The aim is to find the strain along [001] under uniaxial stress that brings the volume per atom of AlSb (zinc blende) to 30.078 Å³ within 0.020 Å³, using PET-OMat-S calculations performed in UPET 0.3.1. The available runs are restricted to the settings -1.5, 0, +1.5 and +3 %.

The search starts at 0 %, where the result is 30.224 Å³. As the current value is too high and stretching a crystal usually gives it more volume, the search moves to -1.5 %. The result there is 30.073 Å³. The value is within the tolerance of the target, so the search stops here, after two runs in total.